To find which of 9 crystals that contain gallium has a band gap within 0.1 eV of 1.1 eV, I calculated the candidates in turn with WC, using Quantum ESPRESSO 7.5. The structures themselves come from an earlier relaxation with PBEsol.

Here are the candidates with their mean atomic mass, which I had beforehand:

| candidate | structure | mean atomic mass (u) |
|---|---|---|
| ScAlGa2O6 | R3 | 31 |
| Ga3InO6 | R3 | 42 |
| GaInBiP | Cm | 106 |
| Al3Ga2InAs6 | Cm | 65 |
| YSc2Ga3N6 | P3m1 | 39 |
| La2GaNi2As | Imm2 | 90 |
| GaIn3S4 | Pm | 68 |
| GaInCdO4 | R3m | 52 |
| GaIn2P3 | P3m1 | 65 |

From what we already know about crystals that contain gallium, a smaller band gap usually comes with a higher mean atomic mass. That guided the next pick.

The first crystal I calculated was La2GaNi2As, which gave 0.0 eV. That was too low. I tried GaIn3S4 next, with a mean atomic mass of 68 u, which is lower, and found 1.1 eV. That makes this the crystal I was after, matching 1.1 eV closely enough.